At which share of O replaced by Si does WO3 (P6/mmm) reach a lattice parameter a of 7.441 Å, within 0.004 Å? This is answered with PBEsol calculations in the unnamed code. Only the settings 0, 3.7, 5.56 and 11.11 % are available for calculation.

Run 1 is at 3.7 % and gives 7.431 Å. The result is below the target. A second run at 0 % is needed to find the direction. It gives 7.389 Å. The direction was wrong. The run at 11.11 % on the other side gives 7.461 Å. A straight line through the last two runs reaches the target at about 8.0 %. The nearest available setting is 5.56 %, which gives 7.443 Å. The target is met within the tolerance. The search ends with this run.

All runs described above are collected in the following table in chronological order.

| share replaced (%) | a (Å) |
|---|---|
| 3.7 | 7.431 |
| 0 | 7.389 |
| 11.11 | 7.461 |
| 5.56 | 7.443 |